Among 10 crystals that contain boron, one with a transverse speed of sound within 0.080 km/s of 1.797 km/s is sought. Calculations are performed with MACE-MPA-0 in MACE for a single candidate at a time.

Known values of the mean atomic mass are listed for each candidate in the table below.

| candidate | mean atomic mass (u) |
|---|---|
| Mo3B (Cmcm) | 74.7 |
| Na7LiB4O10 (P1) | 16.9 |
| Ga2InB2P5 (I-4m2) | 43.1 |
| B6PN5 (Cm) | 13.8 |
| Y2Fe3CoB4 (C222) | 44.8 |
| In4B2Sb3As3 (C2) | 89.2 |
| Fe3NiB4 (Imm2) | 33.7 |
| Hf8B3NO4 (R-3m) | 96.1 |
| MnCoB2 (P2_1/m) | 33.9 |
| Mn3B (Cmcm) | 43.9 |

The choice of candidates is guided by earlier results for crystals that contain boron, in which a higher mean atomic mass mostly accompanies a lower transverse speed of sound. Starting with Mn3B, one obtains a transverse speed of sound of 4.141 km/s. Since the result is too high, the search moves to a higher mean atomic mass. The candidate In4B2Sb3As3, whose mean atomic mass is 89.2 u, gives 1.824 km/s. Accordingly, this is the crystal sought, and the search is concluded.